The question here is which of 16 crystals of space group P3m1 has a Fermi velocity of 4.65 ×10⁵ m/s, to within 0.10 ×10⁵ m/s. We calculate the Fermi velocity for one candidate at a time with revTPSS in VASP 6.6.1. Before these calculations, all structures had been relaxed using PBEsol.

Below, each candidate is listed with its known mean atomic mass.

```
candidate  mean atomic mass (u)
Co2RhRu                      80
PdPtSbP                     114
MnPbAsP                      92
CoNiPd                       75
AlCo                         43
AlCoIr2                     118
Co2NiPt                      93
Fe2CoNi                      57
OsPbAsP                     126
GaInAsN                      68
Co2NiRh                      70
CoNiPt                      104
PdPtBiSb                    158
FeCoPd                       74
AlCoAg2                      75
Co2RhIr                     103
```

For crystals of space group P3m1, previous results suggest that the Fermi velocity is usually higher when the mean atomic mass is higher. This steers the search.

The first candidate is CoNiPt, and its Fermi velocity comes out as 3.49 ×10⁵ m/s. This is below the target, so we move to a crystal with a higher mean atomic mass, namely OsPbAsP (126 u), which gives 4.73 ×10⁵ m/s. That matches the target of 4.65 ×10⁵ m/s, and the search stops after two runs.